**Screening crystals of space group P-31m for a given band gap**

Using GPAW with r2SCAN, we calculate the band gap of 10 crystals of space group P-31m one by one until one comes to 1.891 eV, within 0.100 eV. Structures used here come from earlier relaxations with PBEsol.

The mean atomic masses of the candidates, known in advance, are:

```
candidate  mean atomic mass (u)
Li2HfF6                      34
CdAs2O6                      40
In2MoO6                      47
Tl2MoO6                      67
La2MoO6                      52
PbAs2O6                      50
SrAs2O6                      37
HgAs2O6                      50
Al2MoO6                      27
CdSn2Cl6                     63
```

In earlier results for crystals of space group P-31m, the mean atomic mass and the band gap mostly moved in opposite directions, with a higher mean atomic mass matching a smaller band gap. This informs which candidate comes next.

We begin with PbAs2O6, which gives 2.666 eV. Since the value is above the target, we turn to La2MoO6, with a higher mean atomic mass of 52 u. It returns 2.024 eV. The result exceeds the target. We move to a higher mean atomic mass and take CdSn2Cl6 (63 u), which yields 1.940 eV. This crystal falls within the tolerance and is therefore the match. The search took three runs.